## Which of the crystals of space group R-3 has the wanted elastic constant C33?

We have 13 crystals of space group R-3 and want one with an elastic constant C33 of 279.20 GPa, within 7.00 GPa. The elastic constant C33 is calculated for one candidate at a time, with MACE-MPA-0 using MACE. Earlier calculations already give the formation energy of each candidate, as listed in the table below.

```
candidate,formation energy (eV/atom)
La2YGaO6,-3.1753
YAlO3,-3.3175
Li2NbOsS6,-0.5744
SiPbB2O6,-2.3942
Na2TaAsO6,-2.1462
La2GaInO6,-2.7268
Sc2AlBiO6,-2.8158
La2AlBiO6,-2.8359
SnPbB2O6,-2.1384
GePbB2O6,-2.1030
NiMo6Se8,-0.4214
La2BeSnO6,-2.7780
ZnSnCl6,-1.0198
```

Since earlier results for crystals of space group R-3 show that a higher formation energy mostly goes with a lower elastic constant C33, we can use the formation energy to guide the choice.

The first candidate is NiMo6Se8, with an elastic constant C33 of 144.27 GPa.

As the value falls short of the target, a crystal with a lower formation energy is chosen next. This is Na2TaAsO6, at -2.1462 eV/atom, and the result is 277.75 GPa.

Since the result lies within the tolerance of the target, this is the crystal we were searching for.